## Which biaxial strain in the (001) plane gives WSi2 (I4/mmm) the wanted density

The question is at which biaxial strain in the (001) plane the density of WSi2 (I4/mmm) reaches 10.081 g/cm³, within 0.020 g/cm³. I answered it with PBE calculations in SIESTA 5.4.2. Only -2.4, -1.6, -0.8 and 0 % are available as settings for the runs.

A first calculation at −0.8 % returns 9.806 g/cm³. So far the value is too low. The next setting follows from the fact that stretching a crystal usually lowers its density, which points to −1.6 %. Its result is 9.937 g/cm³. The straight line through the two most recent points crosses the target at about −2.48 %. Running at −2.4 %, the nearest option, gives 10.069 g/cm³. That result is within the tolerance of the target, which ends the search.